The question here is at which biaxial strain in the (100) plane the density of CoNiGe2 (Pmc2_1) comes to 8.08 g/cm³, to within 0.01 g/cm³. Calculations with CHGNet 0.3.0 in the chgnet package are used to find it. Keep in mind that runs are possible at -2, -1, 0, +1 and +2 % and at no other settings.

We begin at 0 %, which gives 8.11 g/cm³. We know that stretching a crystal usually lowers its density. With the current value too high, this points to +2 % as the next setting, and the run there gives 8.05 g/cm³. A straight line through the last two runs reaches the target at about +1.0 %. The nearest setting available is +1 %, which gives 8.08 g/cm³. The result is within the tolerance of the target value, so no further runs are needed. In total the search took three runs.

For reference, here are all of these runs again, in the order in which they were made.

| strain (%) | density (g/cm³) |
|---|---|
| 0 | 8.11 |
| 2 | 8.05 |
| 1 | 8.08 |